The question here is which of 9 films with (110) faces that contain selenium has an ionisation energy of 5.1 eV, within 0.1 eV. The ionisation energy is calculated for one candidate at a time with PBEsol in the unnamed code. For each candidate, the mean nearest-neighbour distance is known from previous calculations. The values are as follows.

```
candidate       crystal structure                    film  mean nearest-neighbour distance (Å)
Pb4TeSe2S(110)               P4mm                   9.2 Å                                 2.87
PdSe2(110)                   Pa-3                   4.5 Å                                 2.38
HfCu2Se3(110)                C2/m                   3.7 Å                                 2.35
CuBSe2(110)                 I-42d                   3.7 Å                                 2.05
KNaSe(110)           half-Heusler                  12.9 Å                                 3.03
SnSeS(110)                   Imma                   8.0 Å                                 2.56
La2SeNF(110)                 C2/m                  11.4 Å                                 2.44
Cd2SeS(110)                P4/mmm                  11.0 Å                                 2.68
SnPbSe2(110)                    –  9 Å, Sn at the surface                                 2.81
```

In earlier results for films with (110) faces that contain selenium, crystals whose mean nearest-neighbour distance is larger mostly have an ionisation energy that is lower, which serves as a guide for the selection. Starting the search, HfCu2Se3(110) is calculated first and gives 5.4 eV. Since the result lies above the target, a crystal with a larger mean nearest-neighbour distance is taken next: SnSeS(110), at 2.56 Å, which gives 5.8 eV. The result for SnSeS(110) moved away from the target, against the rule of thumb, which shows that mean nearest-neighbour distance is not all that matters. The search continues. With the last result too high, Pb4TeSe2S(110) is chosen next for its larger mean nearest-neighbour distance of 2.87 Å. Its calculation gives 4.4 eV. A linear estimate based on the last two results points to a mean nearest-neighbour distance of about 2.72 Å, so Cd2SeS(110), whose mean nearest-neighbour distance of 2.68 Å is nearest among those left, is calculated next. It gives 5.2 eV. This crystal is therefore the one the search was looking for, and the search ends after four runs.